Finding the right biaxial strain in the (001) plane for the minimum direct gap of SiGe2SnO8 (P-1)

Our aim was to tune the biaxial strain in the (001) plane until the minimum direct gap of SiGe2SnO8 (P-1) came within 0.02 eV of 1.93 eV. All runs were done in VASP with PBEsol. The calculations could be done at -1, 0, +1 and +2 % only.

The first run, at 0 %, gives 1.80 eV. The value is below the target, but from a single run we do not know in which direction to move. A second run at +1 % gives 1.67 eV. Following a straight line through the two latest points, the target should be at roughly −1.0 %. At −1 %, the closest setting available, we get 1.94 eV. This meets the target of 1.93 eV within the tolerance, which ends the search.

Here are all of the runs from this section, listed in the order they were carried out.

```
strain (%)  minimum direct gap (eV)
0                              1.80
1                              1.67
−1                             1.94
```